I looked for the biaxial strain in the (0001) plane at which the in-plane stress of Sr3Hf2SnO9 (P-3m1) hits −4.7 GPa (tolerance 0.5 GPa), using PET-OMAD-S in UPET. Runs are only available at -1.6, -0.8, +0.8 and +1.6 %.

At +0.8 % the result is 2.3 GPa.

So far the result is too high. Because more stretching needs more tensile stress, the setting moves to −1.6 %, which gives −4.7 GPa.

Close enough to −4.7 GPa, so that ends the search after two runs.